# Share of Ga replaced by B required for a given volume per atom of AlGa3In2As6 (Cm)

The target is a volume per atom of 23.09 Å³ ± 0.40 Å³ for AlGa3In2As6 (Cm). The share of Ga replaced by B is varied, and each setting is evaluated with optB88-vdW in SIESTA. Runs can be carried out at 0, 33.3, 66.7 and 100 % and at no other settings.

Starting at 33.3 % gave 23.91 Å³.
Being above the target, this value calls for a second run to show which way to go. At 0 %, 25.88 Å³ was obtained.
Since the result departed further from the target, the search was continued on the other side at 66.7 %, where 22.09 Å³ was obtained.
Neither 33.3 % nor 66.7 % gives a result within the tolerance of the target, although 23.09 Å³ lies between the two. No further settings are available between them. The best result is 23.91 Å³, obtained with 33.3 %, and the target corresponds to about 48 % on a straight line between the two results.